### Searching crystals that contain aluminium for a target estimated Vickers hardness

The runs below search 14 crystals that contain aluminium for one with an estimated Vickers hardness of 3.08 GPa, within 0.20 GPa. Candidates are taken in turn, and each is calculated with PET-OMAD-S in UPET.

Earlier calculations supply the bulk modulus of the candidates, and the table below gathers these values.

| candidate | bulk modulus (GPa) |
|---|---|
| Al2GaSb2P (P3m1) | 57.8 |
| GaAlP2 (I-42d) | 80.6 |
| Al3GaAs2P2 (Pm) | 74.1 |
| Al3BAs4 (P-43m) | 77.5 |
| AlBSb2 (R3m) | 65.2 |
| AlIn3Sb4 (P3m1) | 43.1 |
| Al6As2PN3 (P31m) | 106.4 |
| AlGaIn2N4 (Pm) | 157.9 |
| AlIn3P4 (P3m1) | 69.0 |
| AlGa2SbP2 (I-4m2) | 67.7 |
| Al5SbAs3P (Cm) | 65.8 |
| AlInAs2 (R3m) | 59.6 |
| GaAl3As4 (P-4m2) | 66.4 |
| AlBP2 (R3m) | 104.2 |

In earlier results for crystals that contain aluminium, a higher estimated Vickers hardness mostly appears together with a higher bulk modulus, and the search used this relation to decide which candidates to calculate. The search starts with Al3BAs4, whose estimated Vickers hardness comes out at 6.40 GPa. The result is too high. A crystal with a lower bulk modulus is chosen next, namely AlIn3Sb4, with 43.1 GPa, and the calculation gives 3.15 GPa. This crystal is the one that was looked for, and the search stopped here.